The target was a Fermi velocity of 3.021 ×10⁵ m/s, within 0.004 ×10⁵ m/s, for NiPdO2 (R-3m), to be reached by choosing the biaxial strain in the (0001) plane. The calculations were done with r2SCAN-L in VASP. Only -1, -0.5, 0, +0.5 and +1 % were available as settings for the runs.

The search began at 0 %, which gave 2.981 ×10⁵ m/s.

The value was below the target. With only one run the direction was unknown, so a second run followed at +0.5 %, giving 2.960 ×10⁵ m/s.

The straight line through the two latest points met the target at about -0.95 %. At -1 %, the nearest available setting, the result was 3.023 ×10⁵ m/s.

Since this lay within the tolerance, the search was complete.